Crystals of four elements: locating a target transverse speed of sound

We seek, among 10 crystals of four elements, a crystal whose transverse speed of sound is 4.051 km/s to within 0.100 km/s. Each candidate is calculated in turn using PBE in the unnamed code.

Earlier calculations give the following values of mean nearest-neighbour distance for the candidates.

```json
[
  {"candidate": "ZrTiN2O", "structure": "Cc", "mean nearest-neighbour distance (Å)": 1.9658},
  {"candidate": "Al2Ga2As3P", "structure": "Fmm2", "mean nearest-neighbour distance (Å)": 2.4280},
  {"candidate": "Sr2ScVO6", "structure": "I4/m", "mean nearest-neighbour distance (Å)": 2.0618},
  {"candidate": "NaLaZr2O6", "structure": "P4/mmm", "mean nearest-neighbour distance (Å)": 2.2274},
  {"candidate": "Na3SbSe3S", "structure": "R3m", "mean nearest-neighbour distance (Å)": 2.6181},
  {"candidate": "SrCaTa2O6", "structure": "P4/mmm", "mean nearest-neighbour distance (Å)": 2.1822},
  {"candidate": "LaZr2CuO6", "structure": "P4/mmm", "mean nearest-neighbour distance (Å)": 2.2202},
  {"candidate": "LuScPt2Bi2", "structure": "R3m", "mean nearest-neighbour distance (Å)": 2.8329},
  {"candidate": "Ga6SbAs2P3", "structure": "C2", "mean nearest-neighbour distance (Å)": 2.4399},
  {"candidate": "Cs2TlMoF6", "structure": "Fm-3m", "mean nearest-neighbour distance (Å)": 2.4012}
]
```

In earlier results for crystals of four elements, crystals with a larger mean nearest-neighbour distance mostly have a lower transverse speed of sound. This rule, which applies to crystals of four elements, directs the search.

A first calculation, for Ga6SbAs2P3, yields a transverse speed of sound of 3.022 km/s. The result is below target, so a smaller mean nearest-neighbour distance is called for. SrCaTa2O6 has 2.1822 Å and comes out at 3.032 km/s. The result falls short of the target. We therefore choose ZrTiN2O, whose mean nearest-neighbour distance is smaller (1.9658 Å), and obtain 4.076 km/s. Since this agrees with the target 4.051 km/s, the crystal sought has been found.